### Sc3Ga2InN6 (P3m1): biaxial strain in the (0001) plane required for a target density

Question: at which biaxial strain in the (0001) plane does the density of Sc3Ga2InN6 (P3m1) reach 6.33 g/cm³, within 0.02 g/cm³? Answered by calculations with PET-OMat-S+D3(BJ) in UPET 0.3.1. Only the following settings are open for runs: -3.6, -2.4, -1.2 and 0 %.

The first calculation, at 0 %, yields 6.00 g/cm³. So far the value is too low. The next run uses -1.2 %, chosen because stretching a crystal usually lowers its density. It gives 6.11 g/cm³. A straight line through the last two runs reaches the target at about -3.6 %. Nearest available setting -3.6 %: 6.34 g/cm³. That meets the target 6.33 g/cm³ within tolerance. Search stopped after three runs.